Finding a match for a given effective electron mass in crystals that contain lead

Search among 9 crystals that contain lead for an effective electron mass of 0.108 mₑ, tolerance 0.020 mₑ. Method: PBEsol in VASP 6.6.1, one candidate per run. The table lists the minimum direct gap for each candidate, from earlier calculations.

| candidate | structure | minimum direct gap (eV) |
|---|---|---|
| CdPbTe2 | P3m1 | 1.3 |
| Na4PbO4 | P-1 | 1.3 |
| Mg3PbTe2Se2 | Cm | 2.1 |
| Pb5Te2Se3 | R-3m | 0.4 |
| BaSnPbO4 | Cmc2_1 | 2.8 |
| CaZrPb2O6 | P4mm | 1.7 |
| Ti2SnPb3O9 | P4/mmm | 1.7 |
| Pb3P2O8 | C2 | 3.7 |
| Si2SnPbO8 | Imm2 | 1.2 |

Earlier results on crystals that contain lead are used here. In that group, the effective electron mass is mostly larger where the minimum direct gap is larger.

Si2SnPbO8 is calculated first and gives 0.223 mₑ.

Too high, so we look for a smaller minimum direct gap. Pb5Te2Se3 has 0.4 eV. It gives 0.115 mₑ.

This is the crystal in question, and the search is done.